At which pressure does the mean nearest-neighbour distance of NbNiSi4 (F222) come to 2.585 Å, to within 0.002 Å? Calculations with PBE in VASP are used to find out. Runs are limited to 0, 2, 4, 6 and 8 GPa.

Run 1 at 4 GPa gives 2.581 Å.

So far the value is too low. It is known that pressure usually brings the atoms closer together. The next setting is therefore 0 GPa, which gives 2.601 Å.

With the target between the values at 0 GPa and 4 GPa, the next setting is 2 GPa. The result is 2.591 Å.

Settings 2 GPa and 4 GPa are adjacent among those available, and the target of 2.585 Å lies between their results. Neither result is within the tolerance. The closest is that of 4 GPa, at 2.581 Å. Linear interpolation between the two results reaches 2.585 Å at about 3.2 GPa.